Which of 11 crystals of space group R32 has a transverse speed of sound of 2.582 km/s, within 0.090 km/s? To find out, the transverse speed of sound is calculated with PET-OMAD-S in UPET 0.3.1 for one candidate at a time.

For every candidate the volume per atom is already known from earlier calculations. The table below collects these values.

| candidate | volume per atom (Å³) |
|---|---|
| Ta2NbN3 | 10.65 |
| AlInS3 | 19.47 |
| Ta3Nb3Al2 | 17.06 |
| Al2W3Mo3 | 15.04 |
| TaNb2N3 | 10.66 |
| Sc5AlN6 | 12.61 |
| Ni3S2 | 12.83 |
| TaV2N3 | 9.20 |
| Mo3P2C | 12.82 |
| Zr5Be | 20.29 |
| Nb3Al2W3 | 16.05 |

Among crystals of space group R32, a larger volume per atom has mostly gone together with a lower transverse speed of sound in earlier results, and the search makes use of this.

1. For Ta2NbN3, the first candidate, the calculation gives 3.906 km/s.
2. Since the value exceeds the target, the search moves to Al2W3Mo3, whose volume per atom of 15.04 Å³ is larger. Its result is 3.265 km/s.
3. According to a straight line through the two most recent results, the target corresponds to a volume per atom of about 19.72 Å³. Of the crystals not yet calculated, AlInS3, with 19.47 Å³, lies nearest, and it gives 2.973 km/s.
4. With the last value too high, Zr5Be is taken next, as its volume per atom (20.29 Å³) is larger. The calculation yields 1.981 km/s.

In this case the search yields no crystal that meets the requirement. According to the calculations and the rule that directed the choice of candidates, the volume per atom sought lies between 19.47 Å³ and 20.29 Å³. None of the untried crystals has a value there. The closest of the results, 2.973 km/s, was obtained for AlInS3 in the course of four runs.